One by one, 11 crystals of space group R-3m can be calculated with rev-vdW-DF2 in VASP 6.6.1. The question is which of them has a mean nearest-neighbour distance of 2.809 Å, within 0.030 Å.

The mean atomic masses of all candidates are known from the start:

```
candidate	mean atomic mass (u)
In2Te3	122
PbBi2Te4	162
MgPbI4	123
In2SnTe4	123
Bi2TeI	168
NiCl2	43
NbS2	52
La2GeBr2	102
Ti2PTe2	76
PdCl2	59
CoI2	104
```

Earlier results for crystals of space group R-3m show that those with a higher mean atomic mass mostly have a larger mean nearest-neighbour distance. This guides the choice of the next candidate.

Calculated first, CoI2 yields a mean nearest-neighbour distance of 2.650 Å.

The result is too low. Aiming higher, we pick a candidate with a higher mean atomic mass, namely In2SnTe4 with 123 u, and obtain 3.000 Å.

The last two results, taken along a straight line, suggest a mean atomic mass of about 113 u. Among the remaining candidates, In2Te3 with 122 u lies closest. Its result is 2.972 Å.

The search ends without a match. Going by the results so far and the rule that steered the search, the crystal sought should have a mean atomic mass between 104 u and 122 u, yet none of the untried candidates falls in that range. The closest result came from CoI2, at 2.650 Å.